**Matching an interlayer binding energy within sheets that contain selenium**

This search goes through 8 sheets that contain selenium until one reaches an interlayer binding energy of 0.301 J/m² within 0.006 J/m². Calculations use PBE+D3(BJ) in the unnamed plane-wave code, one candidate at a time. The table lists the layer spacing of each candidate, taken from earlier calculations.

```
candidate,form,layer spacing (Å)
WSeS,"parallel, S over a hollow",6.26
ZnSnSe2,"parallel, Se over Zn",7.86
GaSe,"turned 180°, Se over a hollow",7.90
GeSeS,"turned 180°, Se over Se",5.79
InSe,"turned 180°, Se over Se",9.09
BiSbSe3,"parallel, Se over Se",10.46
HfSe2,"turned 180°, Se over Se",6.70
GaInSe2,"parallel, Se over Se",8.85
```

Earlier results for sheets that contain selenium show that those with a larger layer spacing mostly have a lower interlayer binding energy. This guides the choice of the next candidate.

1. Starting with ZnSnSe2, we obtain an interlayer binding energy of 0.315 J/m².
2. The result is above the target. We move to a larger layer spacing and try GaSe (7.90 Å), which gives 0.298 J/m².

This is the crystal the search was looking for.